Finding the biaxial strain in its plane that gives AlSe (single layer) the wanted minimum direct gap

The goal is a minimum direct gap of 3.04 eV, within 0.01 eV, for AlSe (single layer). The setting to adjust is the biaxial strain in its plane, and each run uses r2SCAN in GPAW. For this exercise, the available settings are limited to -2, -1, 0, +1 and +2 %.

The first run, at 0 %, gives 3.01 eV. With the result below the target and only one run done, the direction is unclear. A run at -2 % gives 3.08 eV.

Next, a linear estimate from the last two runs gives about -0.9 %, so the run is made at -1 %. It gives 3.04 eV. That is close enough to 3.04 eV to lie within the tolerance, so the search stops after three runs.